Among 12 crystals of space group C2/c, we searched for one with a band gap of 1.781 eV, within 0.200 eV, calculating the band gap with r2SCAN in VASP for one candidate at a time. The calculations were carried out on structures relaxed with PBE.

The table below gives the known mean atomic mass of each candidate.

```json
[
  {"candidate": "MgZnGe2O6", "mean atomic mass (u)": 33.09},
  {"candidate": "Nb2O5", "mean atomic mass (u)": 37.97},
  {"candidate": "Ni4B3", "mean atomic mass (u)": 38.17},
  {"candidate": "NaSbO2", "mean atomic mass (u)": 44.19},
  {"candidate": "Hf2TiN3", "mean atomic mass (u)": 74.48},
  {"candidate": "Al2SiO5", "mean atomic mass (u)": 20.26},
  {"candidate": "AlAuO3", "mean atomic mass (u)": 54.39},
  {"candidate": "Li2ZrO3", "mean atomic mass (u)": 25.52},
  {"candidate": "CuSbS2", "mean atomic mass (u)": 62.36},
  {"candidate": "ZnGeO3", "mean atomic mass (u)": 37.20},
  {"candidate": "Ru2Mo", "mean atomic mass (u)": 99.36},
  {"candidate": "Cu2Te", "mean atomic mass (u)": 84.90}
]
```

Among crystals of space group C2/c, a higher mean atomic mass had mostly gone with a smaller band gap in earlier results, and this was used to select the next candidate. The search started with Li2ZrO3 and obtained 4.439 eV. To lower the result, we selected AlAuO3, whose mean atomic mass of 54.39 u was higher, and obtained 1.694 eV. The search among crystals ended here, as this candidate matched the target within the tolerance.